The question considered is which share of Si replaced by Sn brings the lattice parameter c of Si3Ge3N8 (C2) to 7.21 Å, with a tolerance of 0.03 Å. It is answered by PBEsol calculations in GPAW. Results exist for the settings 0, 33.3, 66.7 and 100 % only. Intermediate settings were not computed.

Starting at 0 %, the value obtained is 6.60 Å. A value that is too low at the outermost setting leaves only one direction open. This was the outcome of the first run, and the search continued with 33.3 %, which gave 6.71 Å.

The previous step approached the target without reaching it. A run further on, at 66.7 %, yields 7.00 Å. A linear estimate from the last two results places the target near 91 %. The closest setting, 100 %, gives 7.20 Å. As the result falls within the tolerance, the search is complete.